Target: a volume per atom of 20.890 Å³ for Mg2Si (antifluorite), within 0.010 Å³, set by strain along [110] under uniaxial stress. Runs use PBEsol in VASP. Runs can be performed at -2.25, -1.5, -0.75 and 0 % and at no other setting.

The first run, at -2.25 %, gives 20.788 Å³.

The value so far is too low. Since stretching a crystal usually gives it more volume, the next setting is -1.5 %, which gives 20.883 Å³.

This meets the target within the tolerance, and no further runs are needed.